The density of CdS (zinc blende) is to reach 4.815 g/cm³, within 0.007 g/cm³, by choice of the biaxial strain in the (111) plane. Runs use revPBE+D3(BJ) in GPAW. Calculations can be run at -1, 0, +1 and +2 % only.

First run at +2 %: 4.765 g/cm³. So far the result is too low, and because stretching a crystal usually lowers its density, the search moves to 0 %: 4.858 g/cm³. By a straight line through the last two runs, the target lies near +0.9 %. At +1 %, the nearest available setting, the result is 4.811 g/cm³. This is within the tolerance. The search is complete after three runs.